Among 9 crystals that contain antimony, the aim is to find one whose isotopically pure lattice thermal conductivity at 300 K is 11.0 W/(m K), within 0.6 W/(m K). Each candidate is calculated in turn with PET-MAD-S 1.6 using UPET.

Earlier calculations provide the Debye temperature for all candidates, shown in the table.

```
candidate           elastic Debye temperature (K)
Al2Ga2SbAs3 (Amm2)                            320
Ga2InSb2As (I-4m2)                            242
Al2GaInSb4 (P-4m2)                            238
Al5Sb3P2 (R3m)                                335
Al2GaSb2As (I-4m2)                            294
Ga3Sb2As (Imm2)                               273
In5SbAsP3 (R3m)                               247
GaIn3Sb4 (Pmm2)                               207
K2Mg2SbP (P4mm)                               293
```

Earlier results for crystals that contain antimony show that those with a higher Debye temperature mostly have a higher isotopically pure lattice thermal conductivity at 300 K. This guides the choice of the next candidate.

The calculation for Ga3Sb2As, the first candidate, gives 22.5 W/(m K). Too high, so GaIn3Sb4 is tried next, with a lower Debye temperature of 207 K. Its result is 11.1 W/(m K). Since the value is within the tolerance, this crystal is the answer, and no further crystals need to be checked.